## Dependence of the mean nearest-neighbour distance of LiAlSe2 (I-42d) on share of Se replaced by Te

At which share of Se replaced by Te does the mean nearest-neighbour distance of LiAlSe2 (I-42d) reach 2.431 Å, within 0.010 Å? SCAN calculations in GPAW 26.7.0 are used to find out. Runs are available only at 0, 25, 75 and 100 %.

At 100 %, the starting point, the result is 2.660 Å. The starting run, at the edge of the range, returned a value above the target. This leaves settings on a single side. The run with 75 % follows and yields 2.531 Å. The change was in the right direction but too small. Going further, to 0 %, gives 2.433 Å. The result matches the target of 2.431 Å within the tolerance, so the search stops after three runs.